HLE17 calculations in VASP are used to find the pressure that gives Se2C (Pnma) a minimum direct gap of 2.3 eV. A result within 0.1 eV counts as a match. The geometries used here come from an earlier relaxation with HSE06+D3. Calculations can be run at 0, 2, 4 and 8 GPa and at no other settings.

First run: 2.9 eV at 0 GPa. The first run sat at the edge of the available settings. It came out too high. Settings on only one side are left to try. The run with 4 GPa gives 2.0 eV. The next setting comes from a straight line through the last two runs, which gives about 2.7 GPa. The nearest available choice is 2 GPa. The run there gives 2.3 eV. This lies close enough to the target of 2.3 eV. The search stops after three runs.